Finding the strain along [001] under uniaxial stress that gives Si (diamond) a chosen transverse strain

This search looks for the strain along [001] under uniaxial stress that gives Si (diamond) a transverse strain of 0.917 %, to within 0.090 %. Each run is a PBEsol calculation in Quantum ESPRESSO 7.5. Runs can be made at -3, -1.5, +1.5 and +3 % only.

The first run is made at -1.5 %. The result is 0.439 %. The last result was too low. In general, a crystal that is stretched in one direction usually shrinks across it. This led to -3 % as the next setting, with a result of 0.902 %. The result lies within the tolerance. No further runs were needed.